Search among crystals of space group I-4m2 that contain phosphorus for a target density

Among 11 crystals of space group I-4m2 that contain phosphorus, we looked for a density of 6.7 g/cm³ to within 0.1 g/cm³, calculating one candidate at a time with PET-OMAD-S in UPET 0.3.1.

For each candidate, the mean atomic mass was known beforehand:

| candidate | mean atomic mass (u) |
|---|---|
| AlIn2Sb2P | 88.5 |
| Ga2InBi2P | 117.2 |
| Al2Ga2InP5 | 46.3 |
| B3PN2 | 15.2 |
| Ga2InP3 | 57.9 |
| In3P2N | 70.1 |
| ZnNiPCl | 47.6 |
| AlGaPN | 35.4 |
| Ga2InB2P5 | 43.1 |
| GaIn4P5 | 68.4 |
| Ga2BP3 | 40.5 |

Among crystals of space group I-4m2 that contain phosphorus, a higher mean atomic mass had mostly gone with a higher density in earlier results, and we chose candidates accordingly.

A first calculation for In3P2N gave 5.4 g/cm³. The result fell short of the target, so we went to Ga2InBi2P, whose mean atomic mass of 117.2 u is higher. It gave 6.7 g/cm³. That matched the target of 6.7 g/cm³, and no further crystals were checked.